## A search among crystals that contain gold for a given maximum zone-centre phonon frequency without LO shift

Among 12 crystals that contain gold, a crystal with a maximum zone-centre phonon frequency without LO shift of 191.0 cm⁻¹, within 20.0 cm⁻¹, is sought. Each candidate is calculated in turn with optB88-vdW using CP2K. Values of mean nearest-neighbour distance for all candidates are available from previous calculations:

```
candidate  structure  mean nearest-neighbour distance (Å)
YAu        CsCl type                                 3.11
LiAu2      CdI2 type                                 2.70
AuSnAs            C2                                 2.60
Sc2AgAu      Heusler                                 2.94
InAuTe2        I-42d                                 2.81
Au2BrCl         P3m1                                 2.44
TaAu2         I4/mmm                                 2.85
Hf2Au         I4/mmm                                 2.97
GaInAu2S4        I-4                                 2.41
AlAuO2      P6_3/mmc                                 1.99
Ti3AuC         Pm-3m                                 2.26
GaAuS2         I-42d                                 2.38
```

As a guide, earlier data on crystals that contain gold show that the maximum zone-centre phonon frequency without LO shift is mostly lower for those whose mean nearest-neighbour distance is larger. First, AuSnAs is calculated. Its maximum zone-centre phonon frequency without LO shift is 219.7 cm⁻¹. This is above the target, so the next candidate has a larger mean nearest-neighbour distance: LiAu2, with a mean nearest-neighbour distance of 2.70 Å. It gives 411.1 cm⁻¹. For LiAu2, the result departed from the target, in contrast to the expected trend. This shows that the mean nearest-neighbour distance alone does not decide the result. The search continues. With the result too high, the search turns to a larger mean nearest-neighbour distance. YAu, with 3.11 Å, gives 100.9 cm⁻¹. The linear estimate from the last two results is a mean nearest-neighbour distance of about 2.99 Å. Hf2Au, with 2.97 Å, is the nearest remaining candidate. Its result is 159.9 cm⁻¹. Linear estimation from the last two results places the target near a mean nearest-neighbour distance of 2.90 Å. The closest remaining candidate is Sc2AgAu, at 2.94 Å, which gives 202.7 cm⁻¹. This crystal therefore meets the criterion, and the search stops after five runs.